A chosen mean nearest-neighbour distance for Cd4HgSe5 (I-4m2), reached by varying the biaxial strain in the (100) plane

The target for Cd4HgSe5 (I-4m2) is a mean nearest-neighbour distance of 2.667 Å, within 0.001 Å. The setting to find is the biaxial strain in the (100) plane, and r2SCAN calculations in VASP are used for it. The choice is limited to 0, +1, +2 and +3 %. Settings in between can't be run.

A first run at +3 % comes out at 2.683 Å. The value so far is too high. Since stretching a crystal usually moves its atoms apart, the next setting to try is +1 %. It gives 2.668 Å. This meets the target, and we stop.